Band gap of KCl (CsCl type) tuned by thickness of a film with (110) faces

Goal: a band gap of 4.289 eV (within 0.006 eV) for KCl (CsCl type), to be reached by adjusting the thickness of a film with (110) faces. All runs used PBE in FLEUR MaX-R8.1. Runs were possible only at 8.1, 10.9, 13.6 and 16.3 Å.

Run 1 was made at 8.1 Å and gave 4.187 eV.

The first run had used a setting at one end of the range, and its result was too low. Only settings on one side were left, so 13.6 Å came next. It gave 4.289 eV.

That met the target within the tolerance. The search was closed after two runs.